# Dependence of the mean nearest-neighbour distance of GeSn (zinc blende) on pressure

A series of PBE calculations with SIESTA was used to identify the pressure at which the mean nearest-neighbour distance of GeSn (zinc blende) comes to 2.682 Å, within 0.005 Å. Calculations are available only at the following settings: 0, 1.5, 3, 4.5 and 6 GPa.

An initial calculation at 0 GPa yields 2.707 Å.

Because pressure usually brings the atoms closer together, a value that is too high indicates on which side the target lies. The next run was therefore made at 1.5 GPa and yielded 2.680 Å. With the target of 2.682 Å reproduced within the tolerance, the search is complete.